### The maximum zone-centre phonon frequency without LO shift of crystals of space group Cmcm: finding a match to a target

Among 13 crystals of space group Cmcm, one with a maximum zone-centre phonon frequency without LO shift of 360 cm⁻¹, within 20 cm⁻¹, is sought. Candidates are calculated one at a time with MACE-MPA-0 in MACE. Earlier calculations give the mean nearest-neighbour distance of each candidate:

```
candidate  mean nearest-neighbour distance (Å)
ZrAl2O5                                  1.902
Ta2NbC3                                  2.226
Mo3B                                     2.328
Cu3Se2S                                  2.342
MgAs2O5                                  1.904
TaCuO3                                   1.907
YMgGe                                    2.878
SrCuSeO                                  2.182
CsBaI3                                   3.559
NbSi2                                    2.532
Ti2Nb                                    2.762
NaSbO3                                   2.079
Au2PbP2                                  2.425
```

In earlier results for crystals of space group Cmcm, mean nearest-neighbour distance and maximum zone-centre phonon frequency without LO shift mostly move in opposite directions, a larger mean nearest-neighbour distance coming with lower values of maximum zone-centre phonon frequency without LO shift. The next candidate is chosen accordingly.

The search starts with Ti2Nb: 215 cm⁻¹. That is too low, so a crystal with a smaller mean nearest-neighbour distance comes next: Au2PbP2, with 2.425 Å. It gives 427 cm⁻¹. Through the last two results, a straight line meets the target near a mean nearest-neighbour distance of 2.532 Å. NbSi2, with 2.532 Å, is closest of those left and gives 359 cm⁻¹. This is the crystal that was looked for, and the search ends.